Which of these 17 crystals that contain cadmium reaches a volume per atom of 35.298 Å³, to within 0.700 Å³? To find out, we run r2SCAN calculations in VASP, one crystal after another.

To guide the choice, here is the known mean atomic mass of each candidate.

```
candidate         structure  mean atomic mass (u)
Mg3CdSe4             I4/mmm                  62.7
Mg3CdF8                Cmmm                  28.1
CdS                  P4/mmm                  72.2
Cd3Pd            Cu3Au type                 110.9
CdTe               P6_3/mmc                 120.0
CdSb2C                I-42d                  92.0
Na2GaCd            P6_3/mmc                  57.0
CdS                wurtzite                  72.2
TaAl3Cd               Pm-3m                  74.9
Cd3HgTe4              I-42m                 131.0
CdGeAs2                 R3m                  83.7
CdSe                 P6_3mc                  95.7
Cd3C             Cu3Au type                  87.3
CdGeAs2               I-42d                  83.7
NaCdI3     cubic perovskite                 103.2
CdSiP2                I-42d                  50.6
ZnCdSe2               P-4m2                  83.9
```

Among crystals that contain cadmium, a higher mean atomic mass has mostly gone with a larger volume per atom in earlier results, and the search uses this to choose candidates.

For CdTe, the first candidate, we get 34.201 Å³.

Below target. Going to a higher mean atomic mass, we calculate Cd3HgTe4 (131.0 u) and get 35.311 Å³.

This crystal meets the target within the tolerance. The search took two runs in total.